Which strain along [0001] under uniaxial stress gives SnC (P6_3mc) a volume per atom of 16.09 Å³, within 0.01 Å³? Runs with PBEsol in VASP are used to find it. Runs are available only at 0, +0.5, +1 and +1.5 %.

Run one is at 0 % and gives 15.92 Å³. So far the result is too low. Because stretching a crystal usually gives it more volume, the search moved to +0.5 %. That run gave 15.97 Å³. A straight line through the last two results meets the target near +1.70 %. The run at +1.5 % gives 16.09 Å³. The search finished after three runs. The last result is within the tolerance.

Below is a table of all runs from this description, listed in order of execution.

| strain (%) | volume per atom (Å³) |
|---|---|
| 0 | 15.92 |
| 0.5 | 15.97 |
| 1.5 | 16.09 |